The goal is a density of states near the Fermi level of 0.870 states/eV per atom, within 0.020 states/eV per atom, among 10 films that contain titanium. We calculate candidates one by one with PBE in GPAW 26.7.0.

Previous calculations supply the mean nearest-neighbour distance for all candidates. We list them here.

| candidate | crystal structure | film | mean nearest-neighbour distance (Å) |
|---|---|---|---|
| TiPt(100) | Pmma | 11.6 Å | 2.70 |
| TiPdSi2(010) | P2_1/m | 3.5 Å | 2.46 |
| TiPtSi2(010) | Pmc2_1 | 19.9 Å | 2.50 |
| Ti2ZnSi(110) | Pmmm | 6.8 Å | 2.70 |
| TiSi(010) | – | 8 Å, Ti at the surface | 2.64 |
| TiVGe2(100) | Immm | 3.6 Å | 2.53 |
| TiAl4Cu(100) | P4/nmm | 4.0 Å | 2.53 |
| TiTaSi2(010) | Immm | 6.8 Å | 2.59 |
| ZrTiSi2(100) | Pmn2_1 | 3.7 Å | 2.53 |
| TiTaSiGe(010) | Cm | 5.4 Å | 2.52 |

Among films that contain titanium, a larger mean nearest-neighbour distance mostly goes with a higher density of states near the Fermi level, according to earlier results. This guides which candidate we try.

We start with TiPtSi2(010), which gives 0.567 states/eV per atom. This is too low, so we move to a crystal with a larger mean nearest-neighbour distance: TiTaSi2(010), with 2.59 Å. It gives 0.831 states/eV per atom. The value falls short, and TiSi(010) (mean nearest-neighbour distance 2.64 Å, which is larger) comes next, giving 0.867 states/eV per atom. This crystal matches the target of 0.870 states/eV per atom, and the search ends.